At what biaxial strain in the (010) plane does the volume per atom of NbGaO4 (C2/m) reach 13.17 Å³, within 0.02 Å³? Calculations with PET-OMat-S in UPET answer this. Only -0.75, 0, +0.75 and +1.5 % are open to calculation.

At 0 %, the result is 13.04 Å³. The result is too low, and stretching a crystal usually gives it more volume. So +0.75 % is the next setting. It yields 13.16 Å³. The target is 13.17 Å³, and this result lies within the tolerance. We stop here.